Suppose we need a bulk modulus of 71.8 GPa, within 6.0 GPa, and have 12 crystals that contain zinc to choose from. Using PBEsol in the unnamed plane-wave code, we calculate the bulk modulus of one candidate after another.

Here is the mean nearest-neighbour distance of each candidate, as found in earlier calculations.

\begin{tabular}{lr}
\hline
candidate & mean nearest-neighbour distance (Å) \\
\hline
SrZnCuGe2 (I-4m2) & 2.65 \\
Na4Zn3HgAs4 (I-42m) & 2.73 \\
ZnBi2O6 (Pmn2\_1) & 2.08 \\
ZnGa2Ni (P-3m1) & 2.41 \\
Zn3CdTe2Se2 (P3m1) & 2.54 \\
ZnGa2CdCu2S6 (P1) & 2.29 \\
Zn2NiCu (Pmmm) & 2.52 \\
Ta2Zn3CdN6 (C2) & 1.99 \\
ZnGa2O4 (spinel) & 1.98 \\
Zn3CdTe3Se (P3m1) & 2.60 \\
ZnCdHgTe3 (P3m1) & 2.72 \\
ZnFe2Co4Si (P4/mmm) & 2.40 \\
\hline
\end{tabular}

Earlier results for crystals that contain zinc show that those with a larger mean nearest-neighbour distance mostly have a lower bulk modulus. We use this to guide the choice.

The calculation for ZnCdHgTe3, the first candidate, gives 43.6 GPa. This lies below the target. A crystal with a smaller mean nearest-neighbour distance comes next, namely Zn3CdTe3Se (2.60 Å), and the result is 49.1 GPa. A linear estimate from the last two results points to a mean nearest-neighbour distance near 2.10 Å. The closest remaining candidate is ZnBi2O6, at 2.08 Å, which gives 88.8 GPa. A straight line through the last two results puts the target at a mean nearest-neighbour distance of about 2.30 Å. Of the crystals left, ZnGa2CdCu2S6 (2.29 Å) comes nearest, and it gives 79.4 GPa. Fitting a straight line to the last two points suggests a mean nearest-neighbour distance of about 2.46 Å. The candidate closest to that is ZnGa2Ni (2.41 Å): 77.8 GPa. This is the crystal we were looking for.